Among 12 crystals of space group Pmm2 that contain nitrogen, one with a band gap of 2.654 eV is sought. The tolerance is 0.100 eV. Candidates are calculated one after the other with LDA in GPAW 26.7.0. The geometries were not relaxed in these runs. They had been relaxed with rev-vdW-DF2 before.

Each candidate's mean atomic mass is given in the following table.

| candidate | mean atomic mass (u) |
|---|---|
| Ga2B2PN3 | 29.3 |
| GaB3As2N2 | 35.0 |
| Al3B5N8 | 15.4 |
| InBN2 | 38.4 |
| Al2B2AsN3 | 24.1 |
| Al3Ga5N8 | 33.9 |
| InB3As2N2 | 40.6 |
| Al2B2SbN3 | 29.9 |
| B5Sb3N8 | 33.2 |
| AlBN2 | 16.5 |
| AlB3As2N2 | 29.7 |
| B2PN | 16.7 |

Among crystals of space group Pmm2 that contain nitrogen, a higher mean atomic mass mostly goes with a smaller band gap. Earlier results show this. The choice of candidate follows from it.

First candidate: B5Sb3N8. The calculation gives 0.000 eV.

The value falls short. A lower mean atomic mass should help. Al3B5N8 has 15.4 u and gives 2.648 eV.

This is the crystal sought. The search is complete.